# Selection from point defects in crystals that contain oxygen on the basis of substitution energy

The task is to find which of 9 point defects in crystals that contain oxygen has a substitution energy of 5.475 eV, to within 0.300 eV. The substitution energy is calculated for one candidate at a time with SevenNet-l3i5+D3(BJ) in SevenNet.

Previous calculations provide the change in volume per atom for each candidate, as follows.

| candidate | crystal structure | defect | change in volume (%) |
|---|---|---|---|
| Sb2O5 | Cmcm | N-doped, cell of 42 atoms | 0.29 |
| MgZnO2 | R-3m | P-doped, cell of 32 atoms | 4.89 |
| CdH2O2 | P-3m1 | F-doped, −1.6% biaxial strain in the (0001) plane, cell of 30 atoms | 1.08 |
| Mg3Nb6O11 | P-3m1 | Ti-doped, cell of 40 atoms | -0.86 |
| InGaZnO4 | R3m | Si-doped, cell of 28 atoms | -1.18 |
| Y2O3 | Ia-3 | Sc-doped, cell of 40 atoms | -1.40 |
| K6Si2O7 | P2_1/c | Cl-doped, cell of 30 atoms | 4.44 |
| LiInO2 | R-3m | N-doped, cell of 28 atoms | 0.82 |
| LiTaO3 | R3c | Rh-doped, cell of 40 atoms | 1.25 |

In point defects in crystals that contain oxygen, earlier calculations show the substitution energy tending to be higher when the change in volume per atom is larger. Candidates are chosen with this in mind. F-doped CdH2O2 was calculated first and gives -0.542 eV. Next comes P-doped MgZnO2, chosen for its larger change in volume per atom of 4.89 % because the last result was too low, and it yields 5.646 eV. That identifies the crystal sought. The search is complete after two runs.